# Choosing among crystals of space group P3m1 to match a set minimum direct gap

This page records a search among 10 crystals of space group P3m1 for a minimum direct gap of 0.49 eV, with a tolerance of 0.08 eV. Each candidate is calculated in turn with WC in FLEUR MaX-R8.1. The geometries used here come from an earlier relaxation with PBE. Below, each candidate is listed with its known mean atomic mass.

```
candidate   mean atomic mass (u)
MgZn2O3                     33.8
LaLuY2O6                    58.8
Cd6Se5S                     91.8
ZnSiN2                      30.4
Mg3Cd3Se5S                  69.8
Cd4Te3Se                   113.9
ZnPbTeSe                   119.8
Si4SnC5                     29.1
AlGa2AsP2                   50.5
Zn2Hg3PbS6                  94.3
```

In earlier work on crystals of space group P3m1, the minimum direct gap has generally been smaller where the mean atomic mass is higher, so we pick candidates with that in mind. For Si4SnC5, the first candidate, the calculated minimum direct gap is 2.16 eV. Since the value is too high, a crystal with a higher mean atomic mass comes next. That is Mg3Cd3Se5S, at 69.8 u, and it yields 0.99 eV. The last two results, taken on a straight line, reach the target at a mean atomic mass of approximately 87.2 u. The candidate closest to this value is Cd6Se5S (91.8 u), for which the result is 0.43 eV. That makes this the crystal we were after, and the search is complete.